## Reaching a chosen volume per atom in Ni2Pd (P-3m1) by adjusting strain along [0001] under uniaxial stress

Our aim is to tune the strain along [0001] under uniaxial stress until the volume per atom of Ni2Pd (P-3m1) equals 12.537 Å³ within 0.009 Å³, with every step computed using MEAM in LAMMPS 22 Jul 2025. For this question we are restricted to runs at -1, 0, +1 and +2 %.

A first calculation at 0 % returns 12.480 Å³.
The result up to this point is too low. It is known that stretching a crystal usually gives it more volume, so the setting has to be shifted accordingly, and with +1 % the calculation gives 12.541 Å³.
With this result inside the tolerance, the search stops, having taken two runs in total.